What biaxial strain in the (100) plane puts the band gap of SnO2 (rutile) at 0.908 eV? Within 0.010 eV is good enough. We try settings one by one with PBEsol+D3(BJ)-ATM+SOC in the unnamed plane-wave code. The choices are -0.75, 0, +0.75 and +1.5 %. Those are the only settings we can run.

We start at 0 %. That gives 1.048 eV. That's too high. One run doesn't tell us which way to go. So we try −0.75 % next. It gives 1.134 eV.

Put a straight line through those two points. The target sits at roughly +1.22 %. We run +1.5 %, the nearest setting, and get 0.909 eV. This one is within the tolerance. So we are finished. It took three runs.